Using LDA in VASP, I calculate the minimum direct gap of one candidate at a time until one of 9 crystals of four elements reaches 0.420 eV, within 0.060 eV. The crystal structures used here had already been relaxed with rVV10. The following list shows the mean atomic mass of all candidates, which is available before the search begins.

```
candidate          mean atomic mass (u)
Pt2Sn2Se5S3 (Pm)                   93.2
NbSn2BiO6 (Pmm2)                   63.5
Ca2NbBiO6 (Pmm2)                   47.8
Sn4TeSeS2 (Pm)                     93.2
Ba2NbBiO6 (Pmm2)                   67.3
WMo3Te4Se4 (P3m1)                 108.2
GeBi3SbTe7 (P3m1)                 142.9
GeBi2Te2Se2 (R3m)                 129.1
AlGaBN3 (P-3m1)                    24.9
```

I choose the next candidate using a trend from earlier results: in crystals of four elements, a higher mean atomic mass mostly comes with a smaller minimum direct gap.

1. The first candidate is Ca2NbBiO6. Its minimum direct gap comes out as 1.898 eV.
2. The result lies above the target. Next I take GeBi2Te2Se2, with a higher mean atomic mass of 129.1 u, and obtain 0.218 eV.
3. A straight line through the last two results puts the target at a mean atomic mass of about 119.3 u. Of the crystals left, WMo3Te4Se4 comes nearest, with 108.2 u, and it gives 0.872 eV.

Here the search comes to an end with no crystal found. Everything I have computed, read together with the rule I followed, points to a mean atomic mass between 108.2 u and 129.1 u. None of the candidates I have left untried lies there. The closest value came from GeBi2Te2Se2, with 0.218 eV.